A chosen work function sought among films that contain silicon

For 10 films that contain silicon, the aim was to find one with a work function of 4.634 eV, within 0.050 eV. The work function was obtained one candidate at a time, with PBEsol in the unnamed plane-wave code.

From earlier calculations, the following values of mean nearest-neighbour distance are available for the candidates:

```json
[
  {"candidate": "CoNiSi4(001)", "crystal structure": "C2/m", "film": "19.3 Å", "mean nearest-neighbour distance (Å)": 2.2859},
  {"candidate": "SiC4(10-11)", "crystal structure": "R-3m", "film": "9.5 Å", "mean nearest-neighbour distance (Å)": 1.5750},
  {"candidate": "RuSi(110)", "crystal structure": "CsCl type", "film": "4.1 Å", "mean nearest-neighbour distance (Å)": 2.4572},
  {"candidate": "TiSiGe(100)", "crystal structure": "C2/c", "film": "4.2 Å", "mean nearest-neighbour distance (Å)": 2.4615},
  {"candidate": "Th3ZrSi2Ge2(010)", "crystal structure": "–", "film": "12 Å, Zr at the surface", "mean nearest-neighbour distance (Å)": 2.7900},
  {"candidate": "Ti2ReMoSi2(10-10)", "crystal structure": "–", "film": "8 Å, Mo at the surface", "mean nearest-neighbour distance (Å)": 2.4794},
  {"candidate": "TiNbSi4(010)", "crystal structure": "Amm2", "film": "7.0 Å", "mean nearest-neighbour distance (Å)": 2.4660},
  {"candidate": "LaPt2SiGe(010)", "crystal structure": "Pmm2", "film": "10.8 Å", "mean nearest-neighbour distance (Å)": 2.5722},
  {"candidate": "LiAlSi(001)", "crystal structure": "P4/nmm", "film": "13.2 Å", "mean nearest-neighbour distance (Å)": 2.6200},
  {"candidate": "TiTaSi4(100)", "crystal structure": "Amm2", "film": "5.3 Å", "mean nearest-neighbour distance (Å)": 2.4850}
]
```

Among films that contain silicon, earlier results indicate that the work function is mostly smaller where the mean nearest-neighbour distance is larger. This served as a guide in the search.

First, RuSi(110) was calculated, with a result of 4.910 eV. To bring the result down, LiAlSi(001) was taken next, as its mean nearest-neighbour distance of 2.6200 Å is larger. It gave 3.136 eV. The last two results, joined by a straight line, reach the target at a mean nearest-neighbour distance of about 2.4825 Å. The candidate nearest to this, TiTaSi4(100) (2.4850 Å), gave 4.676 eV. With this value the target of 4.634 eV is reached within the tolerance, and this crystal was taken as the answer after three runs.